Target: a minimum direct gap of 1.845 eV, within 0.100 eV, from a pool of 12 crystals of space group I-4m2. Each run covers one candidate, using PBEsol in CP2K. Prior to these calculations, each structure was relaxed using r2SCAN.

Known values of mean atomic mass for all candidates:

```
candidate   mean atomic mass (u)
Ga3As2P                       65
Li2MgZrO4                     24
GeSnO4                        43
TiGeO4                        31
Al2InSb3                      89
MgZn4O5                       37
Sc3Ge2N3O4                    32
MgZn4S5                       45
MgZn4Te5                      92
Al2Ga3As5                     64
Sc3Si2N3O4                    25
Hf2SiSnO8                     53
```

Among crystals of space group I-4m2, a higher mean atomic mass has mostly gone with a smaller minimum direct gap in earlier results, and the search uses this as a guide.

1. First up is Al2Ga3As5: 0.889 eV.
2. Since the result falls short, the next pick has a lower mean atomic mass: GeSnO4 at 43 u, yielding 1.890 eV.

With this result, the crystal that was looked for is found after two runs.